Searching among crystals that contain antimony for a target mean nearest-neighbour distance

The aim here is to identify, among 12 crystals that contain antimony, a crystal whose mean nearest-neighbour distance equals 2.792 Å within 0.040 Å. Candidates are calculated one after another with PBEsol in VASP.

Each candidate is listed below with its mean atomic mass, which does not need to be calculated.

```
candidate           mean atomic mass (u)
AlB3Sb2N2 (Pmm2)                   41.37
InBSbN (R3m)                       65.35
GaIn4Sb3AsP (Cm)                  100.02
V3Sb2Se3 (P-62m)                   79.16
Al2Ga3Sb2As3 (R3m)                 73.14
FeSb3 (Im-3)                      105.28
Li4SiSnSb4 (Amm2)                  66.16
TaSbO5 (Cmcm)                      54.67
Al6Sb2As3P (Cm)                    55.10
Al8SbAs7 (Pm)                      53.88
In4Sb2AsP (P-42m)                 101.09
Ba2ZnSb2 (Ibam)                   116.71
```

For crystals that contain antimony, earlier results suggest that a higher mean atomic mass usually accompanies a larger mean nearest-neighbour distance, and the candidates are chosen with this in mind.

The first calculation, for InBSbN, gives a mean nearest-neighbour distance of 1.887 Å.

Being too low, this value points to a crystal with a higher mean atomic mass. FeSb3, with 105.28 u, is calculated next and gives 2.509 Å.

The result lies below the target. A candidate with a higher mean atomic mass is therefore selected, namely Ba2ZnSb2, at 116.71 u, and its calculation yields 2.983 Å.

The search concluded without a result after three runs. Taken together with the guiding criterion, the computed values indicate a mean atomic mass between 105.28 u and 116.71 u for the sought crystal, but no untried candidate lies within that range. Of the crystals studied, Ba2ZnSb2 came nearest, with 2.983 Å.